The task is to find the pressure at which the volume per atom of AlGa3Sb4 (P3m1) reaches 27.4 Å³, within 0.2 Å³. We answer this with PBE calculations in VASP. Runs can only be done at the following settings: 0, 2, 4 and 6 GPa.

The first run, at 2 GPa, gives 28.9 Å³.
The result so far is too high. Since pressure lowers the volume per atom, the next run uses 6 GPa, which gives 27.1 Å³.
The runs at 2 GPa and 6 GPa bracket the target. We go to 4 GPa, between them, and get 27.9 Å³.
The target of 27.4 Å³ lies between the results for the neighbouring settings 4 GPa and 6 GPa, but neither result is within the tolerance. The closer of the two is 6 GPa, with 27.1 Å³. A straight line between the two results reaches 27.4 Å³ at about 5.3 GPa.